Which of the crystals of three elements has the wanted maximum zone-centre phonon frequency without LO shift

Out of 10 crystals of three elements, we want one whose maximum zone-centre phonon frequency without LO shift comes to 229.4 cm⁻¹, with a tolerance of 20.0 cm⁻¹. The maximum zone-centre phonon frequency without LO shift is computed with PET-OMat-S in UPET 0.3.1, one candidate after another. The table below lists the volume per atom of each candidate, taken from earlier calculations.

```
candidate  structure  volume per atom (Å³)
Na4VO4           I-4                18.017
TaNiSi2       Pmn2_1                13.404
Al2WB2          Imm2                12.702
MnCuTe2       P4/mmm                22.114
HfTiSi4         F222                15.269
LuGa3Te4        I422                26.382
ZrCrN2         P-3m1                10.862
NiAuSn2           R3                20.393
Co6WMo        P4/mmm                11.527
EuAl2In2        Imm2                24.990
```

Among crystals of three elements, a larger volume per atom mostly goes with a lower maximum zone-centre phonon frequency without LO shift, according to earlier results. That helps us decide which candidate to try.

First we calculate MnCuTe2 and get 158.6 cm⁻¹. The value is below the target, so we go to a smaller volume per atom. NiAuSn2, with 20.393 Å³, gives 225.4 cm⁻¹. Its value is close enough to 229.4 cm⁻¹, which makes it the crystal we wanted. The search took two runs.